# Adjusting the share of Sr replaced by Ca to obtain a target lattice parameter a for SrO (rock salt)

The aim was to find the share of Sr replaced by Ca at which the lattice parameter a of SrO (rock salt) reached 4.7679 Å within 0.0200 Å. This was determined from LDA calculations in SIESTA 5.4.2. The grid of settings comprised 0, 25, 50, 75 and 100 % only.

The initial setting was 75 %, giving 4.8231 Å. As the first result lay above the target and its dependence on the setting was not yet known, the next run was made at 50 %. This gave 4.9165 Å. A straight line through the last two runs reached the target at about 90 %. The nearest available setting was 100 %, which gave 4.7167 Å. The search ended without a suitable setting. The results for the neighbouring settings 75 % and 100 % bracketed the target of 4.7679 Å, yet both lay outside the tolerance. Of the two, 100 % came closest, giving 4.7167 Å, and a straight line between them reached the target at roughly 88 %.